# Locating the biaxial strain in the (001) plane that gives Hf2TiGeO8 (Cm) a chosen density

The aim is to find the biaxial strain in the (001) plane at which the density of Hf2TiGeO8 (Cm) reaches 6.254 g/cm³, to within 0.006 g/cm³. Calculations with SevenNet-0 in SevenNet are used for this. Runs can be performed only at -0.5, 0, +0.5 and +1 %.

First run: 6.287 g/cm³ at 0 %.

So far the value is too high. It is known that stretching a crystal usually lowers its density. Accordingly, +0.5 % is tried next and gives 6.250 g/cm³.

That meets the target of 6.254 g/cm³ within the tolerance, and the search stops after two runs.

An exact value of 6.254 g/cm³ would lie at roughly +0.446 %, interpolated between runs.